Setting the volume per atom of LuYAl2O6 (P4/mmm) by pressure

Target: a volume per atom of 9.2 Å³ for LuYAl2O6 (P4/mmm), within 0.1 Å³. Setting: pressure. Method: r2SCAN in VASP 6.6.1. The available settings are limited to 0, 4, 8 and 16 GPa.

We start at 4 GPa, which gives 9.6 Å³.

16 GPa comes next, because the value is too high and pressure lowers the volume per atom. This run gives 9.2 Å³.

This result is within tolerance, and the search is done.